Our task is to find, among 11 crystals of space group R3m, a crystal whose effective electron mass is 0.444 mₑ, within 0.050 mₑ. Each candidate is calculated in turn with WC, using SIESTA. The minimum direct gap of each candidate is known from earlier calculations and is listed below.

```
candidate    minimum direct gap (eV)
Zn3Be2Se2S3                    2.156
AlGa6As3P4                     0.964
Zn3GaInO6                      1.095
CaHfO2F2                       4.544
Si9Ge                          1.303
CsClO3                         4.726
Mg2TeSe                        1.742
ZrGe2N4                        0.725
RbClO3                         4.608
HfPbO2F2                       3.499
KClO3                          4.507
```

We let earlier results for crystals of space group R3m guide the choice. In those, a larger minimum direct gap mostly came with a larger effective electron mass. The search opens with ZrGe2N4. Its effective electron mass is 0.129 mₑ. Too low, then, and so the next candidate should have a larger minimum direct gap. We take Mg2TeSe (1.742 eV) and find 0.187 mₑ. Since we are below the target, we choose a crystal with a larger minimum direct gap. Zn3Be2Se2S3, at 2.156 eV, gives 0.202 mₑ. The value lies below the target. Moving to a larger minimum direct gap, we calculate HfPbO2F2, whose minimum direct gap is 3.499 eV, and get 0.463 mₑ. That is close enough to the target of 0.444 mₑ, so this crystal is our answer.